Using PBEsol in Quantum ESPRESSO, we look for the share of Zr replaced by Sc at which the bulk modulus of ZrB2 (P6/mmm) equals 250.74 GPa to within 2.00 GPa. For this question the available settings are 0, 33.3, 66.7 and 100 %. Intermediate values cannot be run.

We start at 33.3 % and obtain 234.17 GPa. The result lies below the target, but a single run says nothing about the direction. A second run at 66.7 % gives 217.11 GPa.

A straight line through the last two runs reaches the target at about 1 %. The nearest available setting is 0 %, which gives 250.22 GPa. This meets the target of 250.74 GPa within the tolerance, so no further runs are needed.